### InAs (zinc blende): the share of In replaced by Ga needed for a target density

This search finds the share of In replaced by Ga that gives InAs (zinc blende) a density of 5.53 g/cm³, within 0.01 g/cm³. Each run is an r2SCAN calculation in the unnamed code. Only the settings 0, 25, 50, 75 and 100 % can be computed.

Run one, at 25 %: 5.49 g/cm³. This is too low, and a single run does not show which way to go. A second run at 0 % gives 5.53 g/cm³. The result lies close enough to 5.53 g/cm³, within the tolerance, and the search is complete.